Calculations with MACE-MPA-0 in MACE were used to find the thickness of a film with (111) faces at which W (bcc) has a surface energy of 3.995 J/m², within 0.001 J/m². Only 3.6, 7.3, 10.9 and 14.6 Å are available as settings for these runs.

The search was started at 7.3 Å, where 3.946 J/m² was obtained. Too low a value was obtained, and one run does not show which way to go. A second run at 3.6 Å gave 3.755 J/m². This moved away from the target, and the next run was made on the other side, at 14.6 Å. It gave 3.995 J/m². The tolerance is met by this value, so the search was concluded.